Using LDA in VASP, we search for the pressure that gives CaTiO3 (cubic perovskite) a density of 4.188 g/cm³, within 0.006 g/cm³. The settings available for the runs were 0, 1.5, 3 and 6 GPa, and no others.

Starting with 0 GPa, we get 4.074 g/cm³. The value so far is too low. Since pressure raises the density, the next setting should lie on the side that corrects this, so we try 1.5 GPa, which gives 4.104 g/cm³.

The straight line through the last two points meets the target at roughly 5.7 GPa. At 6 GPa, the closest available setting, the result is 4.187 g/cm³. That is close enough to the target of 4.188 g/cm³, and the search stops after three runs.